Calculations with r2SCAN in VASP 6.6.1 were used to find the strain along [0001] under uniaxial stress at which Ga2O3 (R-3c) has an effective hole mass of 1.486 mₑ, within 0.009 mₑ. Only -2, -1, 0, +1 and +2 % are available as settings for these runs.

The search was started at 0 %, where 1.368 mₑ was obtained.

Too low a value was obtained, and one run does not show which way to go. A second run at -2 % gave 1.484 mₑ.

This agrees with the target of 1.486 mₑ within the tolerance. In total, two runs were made.